I looked for the pressure at which the elastic constant C11 of Al (fcc) hits 195.49 GPa (tolerance 4.00 GPa), using PBEsol in VASP. Runs are only available at 0, 3, 6 and 12 GPa.

First run at 0 GPa, result 122.30 GPa. Since the starting run used an extreme setting and fell short, everything left lies on one side of it. 3 GPa is next and gives 142.06 GPa. A linear estimate from the last two runs points to about 11.1 GPa, so I ran the nearest setting, 12 GPa: 195.86 GPa. That is within the tolerance, so the search stops here.

Full list of runs, in the order in which they were done:

```
pressure (GPa)  C11 (GPa)
0                  122.30
3                  142.06
12                 195.86
```